### Which of the crystals that contain oxygen has the wanted band gap?

The task is to find which of 15 crystals that contain oxygen has a band gap of 5.649 eV, within 0.200 eV. For this, the band gap of one candidate after another is calculated with PBE+D3, using SIESTA. For the relaxation of the crystal structures, which was done before these calculations, PBE had been used. Each candidate has a known mean atomic mass, and these values are listed in the following table.

| candidate | mean atomic mass (u) |
|---|---|
| Cd2B2O5 (P-1) | 36.27 |
| LiLaSn2O6 (P4/mmm) | 47.93 |
| BaAl2PbO6 (R32) | 49.45 |
| Mg4CdO5 (Immm) | 28.96 |
| ZnAlInO4 (R3m) | 38.74 |
| AlGa2InO6 (R3) | 37.72 |
| LaAl3O6 (R3) | 31.59 |
| LuAl2GaO6 (R3) | 39.47 |
| MgZn2O3 (P6_3mc) | 33.84 |
| AlInO3 (Cc) | 37.96 |
| Al2O3 (R-3c) | 20.39 |
| MgZn2CdO4 (R3m) | 41.43 |
| SnSiO4 (P-42_1m) | 35.13 |
| SiO2 (C222_1) | 20.03 |
| LaLuAl2O6 (I-42m) | 46.38 |

From earlier results it is known that, for crystals that contain oxygen, the band gap is mostly smaller when the mean atomic mass is higher. This rule, which is limited to crystals that contain oxygen, is followed here. First, Cd2B2O5 is calculated, and a value of 2.490 eV is found. This result is too low, so a crystal with a lower mean atomic mass is chosen next: Al2O3, whose mean atomic mass is 20.39 u. It gives 5.726 eV. The target, 5.649 eV, is met within the tolerance, so the search ends with this crystal after two runs.